**Search among films with (11-20) faces for a given surface energy**

Target surface energy: 1.999 J/m², within 0.070 J/m². Candidates: 12 films with (11-20) faces. Calculated one by one, SevenNet-l3i5, SevenNet.

Known from earlier runs: the mean nearest-neighbour distance of each candidate. See the table.

| candidate | crystal structure | film | mean nearest-neighbour distance (Å) |
|---|---|---|---|
| SrAl2GaAs(11-20) | P3m1 | 4.2 Å | 2.643 |
| ZnCdTe2(11-20) | P3m1 | 9.0 Å | 2.690 |
| SnGeSiC(11-20) | R3m | 7.5 Å | 2.046 |
| Zr2Co2SbP(11-20) | R3m | 6.3 Å | 2.465 |
| In3Sb2As(11-20) | P3m1 | 4.5 Å | 2.757 |
| NbB2(11-20) | P6/mmm | 10.8 Å | 1.990 |
| TaMoC2(11-20) | P-6m2 | 4.4 Å | 2.086 |
| GaTlAsP(11-20) | R3m | 8.3 Å | 2.448 |
| RbScO2(11-20) | P6_3/mmc | 4.9 Å | 2.198 |
| FePd(11-20) | R-3m | 6.7 Å | 2.496 |
| Al4CuRu(11-20) | R-3m | 4.1 Å | 2.460 |
| GaInSbP(11-20) | P3m1 | 4.3 Å | 2.461 |

Earlier results on films with (11-20) faces: as the mean nearest-neighbour distance rises, the surface energy mostly falls. A larger mean nearest-neighbour distance usually means a lower surface energy. This guides which candidate to try.

First candidate: FePd(11-20). Surface energy: 1.557 J/m². This is below the target, so a crystal with a smaller mean nearest-neighbour distance is next: GaTlAsP(11-20), with 2.448 Å. It gives 0.407 J/m². GaTlAsP(11-20) moved away from the target, against the rule of thumb. So mean nearest-neighbour distance is not all that counts. Search continues. Under target, so smaller mean nearest-neighbour distance next. Candidate NbB2(11-20), mean nearest-neighbour distance 1.990 Å. Result: 1.972 J/m². That matches the target of 1.999 J/m². This is the crystal we looked for.